This part of the work searches over biaxial strain in the (001) plane for Hg6Te3SeS2 (Cm) until its in-plane stress matches 0.607 GPa to within 0.100 GPa, using Stillinger-Weber calculations in LAMMPS 22 Jul 2025. Only -2, -1, +1 and +2 % are open to us as settings for the runs.

We started at +2 % and got 1.290 GPa. So far the result is too high. Since more stretching needs more tensile stress, we moved to -1 % next, and that gave -0.656 GPa. The linear estimate from the two most recent runs is about +0.9 %, so we went to the nearest available setting, +1 %. That gives 0.654 GPa. That result falls inside the tolerance, which completes the search.